## Finding the shear strain between [1-100] and [11-20] that gives TaMoSe2S2 (P3m1) the wanted mean nearest-neighbour distance

Problem: at which shear strain between [1-100] and [11-20] does the mean nearest-neighbour distance of TaMoSe2S2 (P3m1) reach 2.477 Å, to within 0.001 Å? We answer this with PBE+D3(BJ) calculations in VASP. Keep in mind that calculations are available only at 0, +0.75, +1.5 and +2.25 %, so the answer has to be one of these settings.

A first run at +1.5 % gives 2.471 Å. This is too low, and one run does not tell us which way to go. A second run at +0.75 % gives 2.474 Å. Fitting a straight line to the last two results suggests 0.00 %. Rounding to the nearest available setting, we run 0 % and get 2.477 Å. The result lies within the tolerance, and we are done.